# The band gap of crystals that contain zinc and the choice of a candidate

Which of 12 crystals that contain zinc has a band gap of 0.8 eV, within 0.1 eV? The band gap is calculated with LDA in GPAW 26.7.0, one candidate at a time. The crystal structures had been relaxed beforehand with a different method, r2SCAN. The following table lists the mean atomic mass of each candidate, which is already known.

| candidate | structure | mean atomic mass (u) |
|---|---|---|
| ZnAl4CdO8 | F-43m | 29.55 |
| MgZn3SeS3 | R3m | 49.45 |
| Zn5Cd3O8 | Pm | 49.51 |
| Zn3CdTe4 | Pmm2 | 102.37 |
| ZnCdO2 | P3m1 | 52.45 |
| ZnGa4CdO8 | F-43m | 41.76 |
| Zn8Se3S5 | P3m1 | 57.52 |
| ZnIn4CdSe8 | C2 | 90.63 |
| ZnCuAgSiS4 | I-4 | 49.14 |
| MgZnSiS4 | Imma | 35.14 |
| Zn2CdHg3Se6 | P3m1 | 109.90 |
| Na6ZnSe3S | P6_3mc | 42.94 |

Within crystals that contain zinc, earlier data show that crystals with a higher mean atomic mass mostly have a smaller band gap. This is used to direct the search.

The calculation for Zn8Se3S5, the first candidate, gives a band gap of 1.2 eV.

As the value is above the target, Zn3CdTe4 is tried next, having a higher mean atomic mass (102.37 u). It yields 0.8 eV.

This matches the target of 0.8 eV within the tolerance, so the search is complete.